At which biaxial strain in the (001) plane does the density of states near the Fermi level of TiMoN (I-4m2) reach 0.495 states/eV per atom, within 0.005 states/eV per atom? Calculations with r2SCAN in VASP 6.6.1 answer this. We can run at -1.6, -0.8, 0, +0.8 and +1.6 %. No other settings are possible.

First run: at −0.8 %, the value is 0.442 states/eV per atom. This lies below the target. A second run at −1.6 % should show which way to go. It yields 0.427 states/eV per atom. By a linear estimate, the target lies at about +2.03 %. The next run is at +1.6 %, the nearest available setting. It yields 0.521 states/eV per atom. Drawing a straight line through the last two results gives about +0.71 %. The nearest setting we can use is +0.8 %. There the value is 0.492 states/eV per atom. The result lies within the tolerance. No further runs are needed.

Here are the runs described above, listed in the order made.

| strain (%) | DOS within 0.2 eV of the Fermi level (states/eV per atom) |
|---|---|
| −0.8 | 0.442 |
| −1.6 | 0.427 |
| 1.6 | 0.521 |
| 0.8 | 0.492 |